**Setting the lattice parameter a of Ga3Au (Pm-3n) by pressure**

The question is at which pressure the lattice parameter a of Ga3Au (Pm-3n) reaches 5.03 Å, within 0.01 Å. I answered it with r2SCAN calculations in the unnamed code. Any run would have to use one of 0, 2.5, 5 and 10 GPa.

I started at 2.5 GPa. That gives 5.15 Å. Right now the value is too high. Since pressure usually shortens the lattice parameters, I moved to 10 GPa. The value there is 5.03 Å. At 10 GPa I get 5.03 Å, which is within tolerance. That ends the search after two runs.